For MgGeBiP (R3m) we search for the pressure that gives a Fermi velocity of 8.19 ×10⁵ m/s within 0.09 ×10⁵ m/s. Each run is a PBE calculation in Quantum ESPRESSO 7.5. The setup allows runs at 0, 2, 4 and 8 GPa and at nothing in between.

At 8 GPa the result is 9.25 ×10⁵ m/s. Because the first run already used an extreme setting and its value was too high, the search can only move in one direction. We tried 2 GPa next, which gives 8.16 ×10⁵ m/s. That is within the tolerance, so the search ends here. For exactly 8.19 ×10⁵ m/s, interpolation between the runs gives about 2.17 GPa.